Tuning the mean nearest-neighbour distance of HfTiGe2 (Pmma) by biaxial strain in the (001) plane

The biaxial strain in the (001) plane is sought at which HfTiGe2 (Pmma) has a mean nearest-neighbour distance of 2.7349 Å, with a tolerance of 0.0040 Å. Calculations with PET-OMAD-S in UPET 0.3.1 decide the question. The set of permitted settings is restricted to 0, +1, +2 and +3 %.

The first run, at 0 %, gives 2.6820 Å.

It is known that stretching a crystal usually moves its atoms apart. With the present value too low, the next run uses +2 % and gives 2.7334 Å. The value at +2 %, 2.7334 Å, satisfies the target of 2.7349 Å.